At what shear strain between [010] and [100] would the band gap of Ga3As2P (Imm2) reach 0.767 eV, within 0.004 eV? Calculations with PBEsol in VASP 6.6.1 were used to find out. Only a fixed set of settings was available for the simulations: 0, +1.12, +2.25 and +3.38 %.

At 0 %, the starting point, the result was 0.847 eV. An extreme setting opened the search and produced a value above the target. The next step therefore went the only way left, to +1.12 %, where the result was 0.829 eV.

The result moved toward the target without reaching it, so the search continued to +2.25 %, which gave 0.799 eV. A linear estimate from the last two runs put the target near +3.5 %, so the run was made at +3.38 %, the closest setting available. It gave 0.766 eV. That was close enough to 0.767 eV, and the search ended after four runs.